Finding the biaxial strain in the (100) plane that gives Th3Si2 (P4/mbm) a chosen in-plane stress

The aim is to find the biaxial strain in the (100) plane at which Th3Si2 (P4/mbm) has an in-plane stress of 2.0 GPa, to within 0.4 GPa. Each trial setting is calculated with PBEsol using the unnamed code. Runs are available at -2, -1, +1 and +2 % and at no other settings.

A first calculation at +2 % returns 3.4 GPa.

The value obtained so far is too high. Since more stretching needs more tensile stress, the next run uses +1 %, which gives 1.8 GPa.

With this result inside the tolerance, we stop after two runs.